Here we search for the pressure that gives Ti (P6/mmm) a Debye temperature of 493 K, within 1 K, using PBEsol in VASP 6.6.1. The choice is limited to 0, 3, 6 and 12 GPa, the only settings at which runs can be made.

The first run, at 0 GPa, gives 475 K. The first result, taken at an end of the range, was too low. That leaves settings on one side only, so we go on with 6 GPa, which yields 486 K.

A linear estimate from the last two runs points to about 9.8 GPa, so we run at 12 GPa, the closest setting, and get 493 K. This meets the target within the tolerance, and the search ends.